The band gap of CsCaF3 (cubic perovskite) as a function of biaxial strain in the (001) plane: search for the target value

At which biaxial strain in the (001) plane does the band gap of CsCaF3 (cubic perovskite) come to 7.133 eV, within 0.020 eV? This is answered by LDA calculations carried out in CP2K 2026.2. Calculations can be carried out only at -2, -1, 0, +1 and +2 %.

The first run, at 0 %, gives 7.246 eV. This is too high, and the direction is not yet known, so a second run is made at −2 %. It gives 7.415 eV. A linear estimate from the last two runs puts the target near +1.3 %. At +1 %, the closest setting available, 7.131 eV is obtained. Since the target is reached within the tolerance, the search is complete.

The runs are summarised in the following table, in order of execution.

| strain (%) | band gap (eV) |
|---|---|
| 0 | 7.246 |
| −2 | 7.415 |
| 1 | 7.131 |